Searching crystals that contain gallium for a target formation energy

Which of 15 crystals that contain gallium has a formation energy of -1.3660 eV/atom, within 0.0600 eV/atom? We calculate the formation energy for one candidate at a time, with PET-MAD-S 1.6 in UPET 0.3.1. We already know the mean atomic mass for each candidate:

```
candidate      structure  mean atomic mass (u)
YSc2GaN4              Cm                 38.07
GaW4S8             F-43m                 81.66
AlGa3As2P2           R3m                 55.99
Y3AlGaN5              Cm                 43.35
Sc2AlGaP4         P4/mmm                 38.81
AlGa2Sb2As        C222_1                 80.81
Li4Mg8Ga3Ag        Pm-3m                 33.70
GaIn3As4           P-43m                 89.23
Al2GaIn3As3P3         Cm                 65.49
Sc3AlGa3N7            Cm                 33.50
Sc3AlGa2N6          P3m1                 32.11
Ga3W              I4/mmm                 98.25
GaIn5Sb6              Cm                114.53
Al3Ga3Ag2          P-4m2                 63.23
YGaN2                 Cm                 46.66
```

The choice follows a trend from earlier results for crystals that contain gallium: a higher mean atomic mass mostly comes with a higher formation energy. The search begins with YSc2GaN4, at a formation energy of -1.5907 eV/atom. Too low. YGaN2 has a higher mean atomic mass, 46.66 u. Its result is -1.0962 eV/atom. Fit a straight line to the last two results. The target sits at a mean atomic mass of about 41.97 u. Y3AlGaN5, with 43.35 u, is the best match left and yields -1.3775 eV/atom. So this crystal is the one we want. The search ends.